To find the pressure for which the density of GaInO3 (C2/m) is 6.75 g/cm³ (within 0.02 g/cm³), I ran a series of PBEsol calculations in VASP. Only 0, 2, 4, 6 and 8 GPa can be used as settings.

The first run, at 8 GPa, gives 7.01 g/cm³.

At this point the result was too high. It is known that pressure raises the density, so the next run used 6 GPa and gave 6.93 g/cm³.

Drawing a straight line through the two most recent results puts the target at roughly 1.5 GPa. The nearest setting I can use is 2 GPa. It gives 6.76 g/cm³.

That is close enough to the target of 6.75 g/cm³, and no further runs were needed.